GaInSbAs (R3m): volume per atom against biaxial strain in the (0001) plane

Runs in UPET with PET-MAD-S 1.6 are used to find the biaxial strain in the (0001) plane at which the volume per atom of GaInSbAs (R3m) comes to 28.20 Å³, to within 0.09 Å³. Runs are possible only at -4.5, -3, -1.5 and 0 %.

First run at 0 %: the result is 28.81 Å³.

So far the result is too high. It is known that stretching a crystal usually gives it more volume. The search therefore moves to -3 %, which gives 27.57 Å³.

The last two runs, joined by a straight line, point to about -1.5 %. The run is made at -1.5 %, the nearest setting, and gives 28.18 Å³.

That is within the tolerance, so the search ends here.